Search for a wanted density among crystals of two elements

We look for a crystal with a density of 2.872 g/cm³, within 0.400 g/cm³, among 11 crystals of two elements. Candidates are calculated one at a time with MS2, using VASP 6.6.1.

Each candidate's mean atomic mass is already available and is shown in the table below.

| candidate | mean atomic mass (u) |
|---|---|
| Al2Ni (antifluorite) | 37.6 |
| TaMo (P4/nmm) | 138.4 |
| SrIr2 (cubic Laves) | 157.4 |
| Si7Sn (P-43m) | 39.4 |
| MnZn6 (Cmmm) | 63.9 |
| SiGe (Ama2) | 50.4 |
| VMn (CsCl type) | 52.9 |
| TiCu (CsCl type) | 55.7 |
| ZnSn3 (P6_3/mmc) | 105.4 |
| NbAs (I4_1md) | 83.9 |
| SiSn3 (P-4m2) | 96.1 |

Since earlier results for crystals of two elements mostly pair a higher mean atomic mass with a higher density, the mean atomic mass of each candidate serves as a guide to its density. Starting with NbAs, the calculated density is 8.018 g/cm³. The result is above the target. We therefore move to a crystal with a lower mean atomic mass, namely Si7Sn (39.4 u), which gives 3.030 g/cm³. The result lies within the tolerance, which makes this the crystal the search set out to find.